**Dependence of the mean nearest-neighbour distance of BiSb3Te2Se4 (single layer) on the share of Se replaced by S**

The aim here is to find the share of Se replaced by S that gives BiSb3Te2Se4 (single layer) a mean nearest-neighbour distance of 2.714 Å within 0.003 Å. All calculations were done with PBE in GPAW. Only 0, 25, 50, 75 and 100 % can be used as settings.

Starting at 75 %, I obtain 2.721 Å. Because the result is too high and a single point gives no direction, the next run was at 50 %. It yields 2.809 Å. That moved the result away from the target, so the next run was on the other side, at 100 %. It yields 2.705 Å. Since the target of 2.714 Å lies between the results of the adjacent settings 75 % and 100 %, and neither is within the tolerance, the search stops here without a match. I take 75 % as the closest setting (2.721 Å). A linear estimate puts the target at about 86 %.

The following table gives the complete sequence of runs described above.

| share replaced (%) | mean nearest-neighbour distance (Å) |
|---|---|
| 75 | 2.721 |
| 50 | 2.809 |
| 100 | 2.705 |